This brief looks among 11 films that contain iron for one with a surface energy of 2.297 J/m², with a tolerance of 0.030 J/m². Runs use PBEsol in VASP 6.6.1, one candidate at a time. The table below lists the mean nearest-neighbour distance of every candidate, taken from earlier calculations.

<table>
<tr><th>candidate</th><th>crystal structure</th><th>film</th><th>mean nearest-neighbour distance (Å)</th></tr>
<tr><td>Fe2CoPd(110)</td><td>P4/mmm</td><td>3.8 Å</td><td>2.3724</td></tr>
<tr><td>MnFeTe2(11-20)</td><td>P-3m1</td><td>6.1 Å</td><td>2.5212</td></tr>
<tr><td>Fe2Co3(001)</td><td>C2/m</td><td>4.0 Å</td><td>2.3143</td></tr>
<tr><td>AlFeCo2(110)</td><td>Heusler</td><td>4.0 Å</td><td>2.3413</td></tr>
<tr><td>MnFe2Ni3(001)</td><td>P2/m</td><td>12.2 Å</td><td>2.4322</td></tr>
<tr><td>FeCoPt(11-20)</td><td>P3m1</td><td>6.6 Å</td><td>2.3955</td></tr>
<tr><td>AlFe2Co(110)</td><td>P4/mmm</td><td>5.7 Å</td><td>2.3947</td></tr>
<tr><td>FePt3(111)</td><td>Cu3Au type</td><td>4.5 Å</td><td>2.6093</td></tr>
<tr><td>ScTaFeRu(110)</td><td>P4mm</td><td>6.6 Å</td><td>2.5784</td></tr>
<tr><td>FeCoNiPt(110)</td><td>Pmm2</td><td>8.4 Å</td><td>2.4721</td></tr>
<tr><td>FeCo(010)</td><td>Cmmm</td><td>16.0 Å</td><td>2.3942</td></tr>
</table>

Guide for the choice: in earlier results for films that contain iron, crystals with a larger mean nearest-neighbour distance have mostly had a lower surface energy.

The first candidate is MnFeTe2(11-20), and its surface energy comes out as 0.868 J/m².

The result is below the target. Next is Fe2Co3(001), whose mean nearest-neighbour distance is smaller at 2.3143 Å. It gives 2.943 J/m².

Fitting a straight line to the last two results gives a mean nearest-neighbour distance of about 2.3787 Å. The nearest candidate left is Fe2CoPd(110), at 2.3724 Å, which gives 2.299 J/m².

That puts it within the tolerance of the target, so this is the crystal sought, found after three runs.